Tuning the lattice parameter c of CoPtO2 (R-3m) through the pressure

To find the pressure at which CoPtO2 (R-3m) attains a lattice parameter c of 17.89 Å, within 0.01 Å, we performed a series of PET-OMat-S calculations with UPET. Since runs are possible only at 0, 1.5, 3 and 4.5 GPa, the answer is restricted to these values.

An initial calculation at 0 GPa yields 17.96 Å. It is known that pressure usually shortens the lattice parameters. As the current result was too high, this pointed to 3 GPa as the next setting, and the run there gave 17.92 Å.

From a linear estimate through the previous two runs, the target should lie at about 5.3 GPa. The closest setting that can be used is 4.5 GPa, and it gives 17.90 Å. This is close enough to the target of 17.89 Å to fall within the tolerance, which ended the search.